At which pressure does the volume per atom of Sb (R-3m) reach 29.22 Å³, within 0.06 Å³? PBEsol calculations in VASP 6.6.1 answer this. No setting other than 0, 0.5, 1 and 2 GPa can be run.

At 0 GPa, the first run yields 29.87 Å³. The current value is too high, and pressure lowers the volume per atom. This points to 0.5 GPa as the next setting. It gives 29.56 Å³.

A straight line through the last two runs reaches the target at about 1.05 GPa. The nearest available setting, 1 GPa, gives 29.26 Å³. That result meets the target of 29.22 Å³ within the tolerance. The search stops after three runs.